This search covered 14 crystals of 5 elements and sought a band gap of 2.09 eV, within 0.10 eV. Each candidate was calculated individually with WC using SIESTA. Structural relaxation had been performed beforehand with PBEsol.

The following table contains the mean atomic mass of all candidates, which was known in advance.

```
candidate              mean atomic mass (u)
LiScNbBiO6 (Pm)                          45
Al6Co2Pt2RhRu (I4mm)                     73
Ba4CoCuHg2O8 (I4/mmm)                    75
HfTiSiGeO8 (I-4m2)                       38
Zr4Hf2TiNbO16 (Imm2)                     47
Cu3AgHg2Sn2Te8 (C2)                     122
CsKInAgCl6 (P4/nmm)                      61
Ba3SrZr2Sn2O12 (I4mm)                    56
NaLiTaNbO6 (R3)                          40
Ca3AgAu2Sb2P (Pm)                       100
SrCaZrRuO6 (I-4)                         42
AlGa2InP2N2 (Pm)                         46
Cd2Cu3AgSn2Se8 (C2)                      87
LiNbAlBiO6 (Pm)                          43
```

Candidates were chosen according to earlier findings for crystals of 5 elements, in which a higher mean atomic mass mostly accompanied a smaller band gap.

For Cd2Cu3AgSn2Se8, calculated first, the band gap came out as 0.00 eV. As the result was too low, LiScNbBiO6 followed, with a lower mean atomic mass of 45 u. It gave 2.77 eV. A linear estimate based on the last two results gave a mean atomic mass of about 55 u. The candidate Ba3SrZr2Sn2O12, with 56 u, was closest and resulted in 2.23 eV. Drawing a straight line through the last two results gave an estimated mean atomic mass of about 59 u. The closest remaining candidate was CsKInAgCl6, with 61 u, which gave 0.83 eV. The interval from 56 u to 61 u in mean atomic mass was indicated by the results and the search rule as the location of the wanted crystal. No untried candidate lay within it, so the search was closed. The closest computed value was that of Ba3SrZr2Sn2O12, 2.23 eV.